# Reaching a chosen minimum direct gap in MgZnO2 (P3m1) by adjusting the strain along [0001] under uniaxial stress

We determine the strain along [0001] under uniaxial stress at which the minimum direct gap of MgZnO2 (P3m1) reaches 2.451 eV within 0.006 eV, using PBE+U calculations in VASP 6.6.1. Crystal structures were relaxed beforehand with PBEsol. Runs are available at -2, -1, 0, +1 and +2 % and at no intermediate values.

We start at -1 % and obtain 2.423 eV. The value falls short of the target. Since a single run gives no direction, we try -2 % next, obtaining 2.451 eV. Since this matches the target of 2.451 eV within the tolerance, no further runs are needed.